This entry identifies which of 11 crystals that contain germanium has a density of 3.70 g/cm³, within 0.20 g/cm³. It calculates the density for one candidate at a time with rev-vdW-DF2 in VASP. The table below gives the known mean atomic mass for all candidates.

<table>
<tr><th>candidate</th><th>mean atomic mass (u)</th></tr>
<tr><td>Zn2Ge3Pb3O8 (P4mm)</td><td>68.64</td></tr>
<tr><td>ZnGeTeSe (P-6m2)</td><td>86.15</td></tr>
<tr><td>Ge3Pb5O8 (Cm)</td><td>86.37</td></tr>
<tr><td>GeTeSe (P3m1)</td><td>93.07</td></tr>
<tr><td>SiGe3O8 (C2/m)</td><td>31.16</td></tr>
<tr><td>Ge3SnSe4 (Pm-3m)</td><td>81.56</td></tr>
<tr><td>GePb3C2 (Imm2)</td><td>119.71</td></tr>
<tr><td>GeS (wurtzite)</td><td>52.34</td></tr>
<tr><td>MgGeO3 (R3m)</td><td>28.99</td></tr>
<tr><td>GeBr4 (P-43m)</td><td>78.45</td></tr>
<tr><td>Ge2NF (Pmn2_1)</td><td>44.57</td></tr>
</table>

For crystals that contain germanium, earlier results link a higher mean atomic mass to a higher density in most cases. The choice of the next candidate follows this trend.

The search starts with Zn2Ge3Pb3O8, whose density comes out at 6.81 g/cm³. The value is too high, so MgGeO3, with a lower mean atomic mass of 28.99 u, comes next and gives 3.79 g/cm³. The crystal therefore fits the target, which ends the search.